### Biaxial strain in the (0001) plane needed for a chosen density in TiCd2SnO6 (R3)

The density of TiCd2SnO6 (R3) should come to 6.473 g/cm³, within 0.009 g/cm³. I search over the biaxial strain in the (0001) plane, with PET-OMAD-S in UPET. I have no settings other than -1, 0, +1 and +2 % to work with.

First run, at 0 %: 6.528 g/cm³.

Current result: too high. Because stretching a crystal usually lowers its density, the next setting is +2 %. It gives 6.408 g/cm³.

The last two points, joined by a straight line, put the target near +0.9 %. Closest available: +1 %. It gives 6.468 g/cm³.

That meets the target of 6.473 g/cm³, and I end the search.